# On the pressure required for a given lattice parameter a of Al3Ni2 (P-3m1)

Which pressure brings the lattice parameter a of Al3Ni2 (P-3m1) to 3.98 Å, within 0.01 Å? Calculations with PBEsol in the unnamed code can answer this. Calculations can only be run at the following settings: 0, 2, 4 and 6 GPa.

At 0 GPa, the calculation gives 4.00 Å. At this point the result is too high. It is known that pressure usually shortens the lattice parameters, so the search moves to 4 GPa. This gives 3.96 Å.

A straight line through the last two runs reaches the target at about 2.0 GPa. The nearest available setting is 2 GPa, which gave 3.98 Å. The search ends here, with 3.98 Å at 2 GPa, after three runs.